Using PBE+U in VASP, we calculate the maximum atomic spin moment of 10 crystals of space group Immm in sequence until one reaches 3.7 μB within 0.2 μB. Previous calculations provide the following values of volume per atom for the candidates:

| candidate | volume per atom (Å³) |
|---|---|
| Eu3Pd4Si2Ge2 | 21.5 |
| V4Cu3AgO12 | 10.1 |
| Fe2CoO3 | 10.3 |
| GdRuSiGe | 18.9 |
| Sr2CrCu2O5 | 13.1 |
| CaNi2O3 | 10.8 |
| K2CrAuF8 | 17.0 |
| Eu2Mn3O5 | 14.0 |
| GdPtGe2 | 20.0 |
| GdY2Zn4Sn4 | 23.0 |

Earlier results for crystals of space group Immm show that a larger volume per atom mostly goes with a larger maximum atomic spin moment, which guides the choice of candidates. First, GdRuSiGe is calculated, yielding 6.9 μB. The result exceeds the target. We turn to Sr2CrCu2O5, whose volume per atom is smaller at 13.1 Å³, and obtain 3.5 μB. No further candidates need to be examined, since this crystal meets the tolerance.